Which of the crystals of space group Imm2 has the wanted effective electron mass?

The aim is to find, among 12 crystals of space group Imm2, a crystal whose effective electron mass is 0.236 mₑ within 0.040 mₑ. We calculate one candidate after another, using LDA in CP2K. We took the crystal structures as relaxed beforehand with r2SCAN.

The table below gives the band gap for each candidate, as obtained in earlier calculations.

```
candidate     band gap (eV)
Zn5Te2Se2S            0.851
CsRbAl2As2O7          3.588
Zn5SeS4               1.559
Al2Ga2InN5            1.543
Al2Ga2InAs5           0.515
Rb2Al2As2O7           3.466
Al2Ga2InP5            1.332
GaBiTeS2              0.796
MgZn3CdSe5            0.961
Mg4Cd3O7              1.051
Cd5SeS4               0.578
AlGaCu2O4             1.365
```

Within crystals of space group Imm2, earlier results show the band gaps and effective electron masses mostly rising together, with a larger band gap usually meaning a larger effective electron mass. This is what guides our choice.

Starting with MgZn3CdSe5, we get 0.087 mₑ. To bring the result up, we choose AlGaCu2O4, whose band gap is larger at 1.365 eV. The calculation gives 0.543 mₑ. The straight line through the last two results meets the target at a band gap of about 1.093 eV, so Mg4Cd3O7, with 1.051 eV, comes next. It gives 0.225 mₑ. With this result inside the tolerance, the search has found its crystal after three runs.